Searching crystals of two elements for a chosen maximum atomic spin moment

Among 8 crystals of two elements, we look for a maximum atomic spin moment of 3.9 μB, within 0.1 μB. Calculations with PBEsol in Elk 10.4.9 handle one candidate at a time. The crystal structures were relaxed beforehand with LDA.

Previous work has computed the density of states near the Fermi level for each candidate. The table collects these values.

```
candidate  structure  DOS within 0.2 eV of the Fermi level (states/eV per atom)
MnPd       CsCl type                                                      0.594
MnFe       CsCl type                                                      1.080
MnS        rock salt                                                      0.713
CrN        rock salt                                                      0.901
MnPt       CsCl type                                                      0.668
MnTe       rock salt                                                      0.781
MnSe       rock salt                                                      0.654
MnAl       CsCl type                                                      1.000
```

In earlier results for crystals of two elements, those with a higher density of states near the Fermi level mostly had a smaller maximum atomic spin moment. This rule shapes which candidate comes next.

First up is MnAl, with a result of 1.7 μB. This is below the target. A candidate with a lower density of states near the Fermi level should help, and MnSe has one, at 0.654 states/eV per atom. Its result is 3.9 μB. That makes this crystal the answer. It took two runs to find it.